Tuning the density of Si6GeC7 (R3m) by pressure

For Si6GeC7 (R3m), the pressure is sought at which the density equals 3.64 g/cm³ within a tolerance of 0.01 g/cm³. The density is calculated with rev-vdW-DF2 using VASP 6.6.1. Calculations are available only at 0, 1.5, 3, 4.5 and 6 GPa.

The first run, at 0 GPa, gives 3.46 g/cm³. The value obtained so far is too low. Since pressure raises the density, the next setting is 3 GPa, which gives 3.55 g/cm³.

A linear estimate from the last two runs places the target at about 6.0 GPa. The run is made at 6 GPa, the nearest available setting, and gives 3.64 g/cm³. With this result inside the tolerance, the search is complete after three runs.